# Ionisation energy of films with (11-20) faces: search for a target value

The aim was to find which of 12 films with (11-20) faces had an ionisation energy of 5.88 eV, within 0.05 eV. The ionisation energy was calculated for one candidate at a time with PBEsol in the unnamed code. For each candidate the band gap was known from earlier calculations, as listed in the following table.

```
candidate          crystal structure    film  band gap (eV)
GaCuO2(11-20)                   R-3m   5.9 Å           0.75
ZnSnSbAs(11-20)                  R3m   8.5 Å           0.22
Mg2Zn2SeS3(11-20)               P3m1   9.9 Å           2.44
AlGaAsN(11-20)                  P3m1   8.8 Å           0.46
ZnHgTeSe(11-20)                 P3m1   8.5 Å           1.22
Na3I2Br(11-20)                 P-6m2   6.5 Å           3.53
In4CdSb4S(11-20)                 R3m   4.5 Å           1.20
Mg4Se3S(11-20)                 P-6m2  11.1 Å           2.22
AsP(11-20)                       R3m   5.4 Å           0.26
CaFeSO(11-20)                 P6_3mc   5.6 Å           0.18
MgCdS2(11-20)                   P3m1  12.2 Å           2.28
Al2In2P3N(11-20)                P3m1   3.8 Å           2.02
```

For films with (11-20) faces, a larger band gap had mostly gone with a higher ionisation energy in earlier results, and this was used to decide which candidate to try.

The calculation for Mg4Se3S(11-20), taken first, gave 5.41 eV. This was too low, so a crystal with a larger band gap came next: Na3I2Br(11-20), whose band gap was 3.53 eV. It gave 5.91 eV. Na3I2Br(11-20) met the target of 5.88 eV with 5.91 eV, after two runs.